Target for this search: a formation energy of -0.26 eV/atom, within 0.04 eV/atom, among 16 crystals of space group P3m1 that contain selenium. Candidates are calculated in turn with LDA in CP2K. Each candidate's mean nearest-neighbour distance, taken from earlier calculations, appears in the following table.

```
candidate    mean nearest-neighbour distance (Å)
In8Se7S                                    2.614
Zn4TeSe3                                   2.442
TiSnSeS3                                   2.489
Mg4TeSeS2                                  2.504
GaIn3Te2Se2                                2.664
ZrSeS                                      2.570
Ga4TeSeS2                                  2.411
Bi2Sb4Te5Se                                3.009
Al4TeSeS2                                  2.422
In8Te3Se3S2                                2.668
Mg4TeSe3                                   2.587
Hg4TeSe3                                   2.654
Bi2TeSe                                    3.006
Bi5SbSe6                                   2.898
Pb4TeSeS2                                  2.797
In4TeSeS2                                  2.617
```

In earlier results for crystals of space group P3m1 that contain selenium, mean nearest-neighbour distance and formation energy mostly rise together: a larger mean nearest-neighbour distance goes with a higher formation energy. This guides the choice.

The first candidate is Mg4TeSe3, with a formation energy of -1.07 eV/atom. Too low. Next is Bi2Sb4Te5Se, whose mean nearest-neighbour distance of 3.009 Å is larger, with a result of -0.14 eV/atom. From the last two results, a straight line points to a mean nearest-neighbour distance of about 2.955 Å. Closest to that is Bi2TeSe, with 3.006 Å, which gives -0.23 eV/atom. With this result the crystal that was looked for has been found.